I am looking for a crystal among 15 crystals of two elements whose longitudinal speed of sound is 10.495 km/s, give or take 0.300 km/s. Each candidate is calculated separately with AM05 in VASP 6.6.1.

For each candidate, the mean nearest-neighbour distance is known from earlier calculations:

\begin{tabular}{lrr}
\hline
candidate & structure & mean nearest-neighbour distance (Å) \\
\hline
Mg2Pb & antifluorite & 2.98 \\
ScGa3 & Cu3Au type & 2.86 \\
WS3 & ReO3 type & 2.32 \\
TiN & rock salt & 2.10 \\
CdS & zinc blende & 2.54 \\
TaC & rock salt & 2.22 \\
AlN & P6\_3/mmc & 1.91 \\
WO3 & ReO3 type & 1.90 \\
NbMo & CsCl type & 2.76 \\
GaN & P6\_3/mmc & 1.90 \\
SiC & zinc blende & 1.89 \\
AlN & wurtzite & 1.89 \\
SiO2 & P3\_221 & 1.62 \\
GaSb & zinc blende & 2.65 \\
CuSe & zinc blende & 2.34 \\
\hline
\end{tabular}

Earlier results for crystals of two elements show that those with a larger mean nearest-neighbour distance mostly have a lower longitudinal speed of sound. This relation guides the choice among the candidates.

1. Starting with NbMo, I obtain a longitudinal speed of sound of 6.053 km/s.
2. Below the target, so next comes TiN, whose mean nearest-neighbour distance is smaller at 2.10 Å. It gives 10.147 km/s.
3. A straight line through the last two results puts the target at a mean nearest-neighbour distance of about 2.04 Å. Of the remaining candidates, AlN (P6_3/mmc) comes nearest (1.91 Å), and it gives 10.437 km/s.

This crystal meets the criterion, so I stopped after three runs.